### Search over thickness of a film with (010) faces for a target work function of InSe (Pnnm)

Runs with PBEsol in VASP were carried out on InSe (Pnnm) to find the thickness of a film with (010) faces that gives a work function of 4.61 eV, within 0.01 eV. Only the settings 5.5, 11.1, 16.6 and 22.1 Å are available for the runs.

A first run was made at 11.1 Å, giving 4.43 eV. The result is too low. Since one run does not show which way to go, a second run was made at 22.1 Å, giving 4.30 eV. Since the last step moved away from the target, a run on the other side, at 5.5 Å, was made and gave 4.60 eV. As the target is reached within the tolerance, the search is stopped. Three runs were made in all.